## Screening films with (100) faces that contain boron by density of states near the Fermi level

Using PBE in the unnamed code, I calculate the density of states near the Fermi level of one candidate at a time until one of 12 films with (100) faces that contain boron reaches 0.60 states/eV per atom, within 0.01 states/eV per atom.

For each candidate, the mean nearest-neighbour distance is known from earlier calculations and is given here.

| candidate | crystal structure | film | mean nearest-neighbour distance (Å) |
|---|---|---|---|
| FeCoB2(100) | Pmn2_1 | 9.0 Å | 1.934 |
| Ti2BC(100) | – | 9 Å, Ti at the surface | 2.006 |
| Ti3MnB2C2(100) | – | 9 Å, Mn at the surface | 1.972 |
| AlBP2(100) | C2/m | 17.7 Å | 2.016 |
| LuNi2B2C(100) | I4/mmm | 3.5 Å | 1.805 |
| TiFeB2(100) | Pmn2_1 | 9.1 Å | 1.974 |
| ScNbB2(100) | Pmn2_1 | 6.3 Å | 2.048 |
| Mn2AlB2(100) | Cmmm | 5.8 Å | 2.007 |
| ZrTi3B2C2(100) | – | 9 Å, Zr at the surface | 2.019 |
| Ni2B(100) | I4/mcm | 5.0 Å | 1.969 |
| FeNiB2(100) | I-4m2 | 4.4 Å | 1.920 |
| HfTi3B2C2(100) | – | 9 Å, Hf at the surface | 2.020 |

Earlier results for films with (100) faces that contain boron show that those with a larger mean nearest-neighbour distance mostly have a lower density of states near the Fermi level. I use this to guide my choice.

The first candidate is HfTi3B2C2(100). Its density of states near the Fermi level comes out as 0.40 states/eV per atom. Since the value is too low, I choose a crystal with a smaller mean nearest-neighbour distance, namely FeCoB2(100) at 1.934 Å. Its result is 0.60 states/eV per atom. So this is the crystal the search was after, and I stop here.